### Searching crystals of three elements for a target minimum direct gap

Among 8 crystals of three elements, one with a minimum direct gap of 1.250 eV (tolerance 0.200 eV) is wanted. Candidates are calculated singly with SCAN in VASP. All calculations start from structures relaxed with HSE06. The mean atomic mass is available for each candidate beforehand:

```
candidate  structure  mean atomic mass (u)
GaCuSe2        I-42d                 72.80
HfSiO4         F-43m                 45.10
Ba2HfSe4      I4/mmm                109.86
TiSiO4         F-43m                 23.32
Pb3TeSe2        P2/m                151.19
TaTlF8          Amm2                 53.73
GaCuS2          R-3m                 49.35
YVO4        I4_1/amd                 33.97
```

Previous results for crystals of three elements show mean atomic mass and minimum direct gap moving in opposite directions in most cases, with a higher mean atomic mass usually paired with a smaller minimum direct gap. This guides the selection. We start with HfSiO4. Its minimum direct gap comes out as 5.293 eV. Since the value is too high, we choose Pb3TeSe2, whose mean atomic mass is higher at 151.19 u. The result is 0.411 eV. The value falls short. GaCuSe2, with a lower mean atomic mass of 72.80 u, is tried next and gives 0.438 eV. That is too low, so a crystal with a lower mean atomic mass comes next: TaTlF8, with a mean atomic mass of 53.73 u. It gives 2.615 eV. The search ends here without a match. The results so far and the search rule put the wanted crystal at a mean atomic mass between 53.73 u and 72.80 u, but none of the untried candidates falls in that range. The closest result was that of GaCuSe2, at 0.438 eV.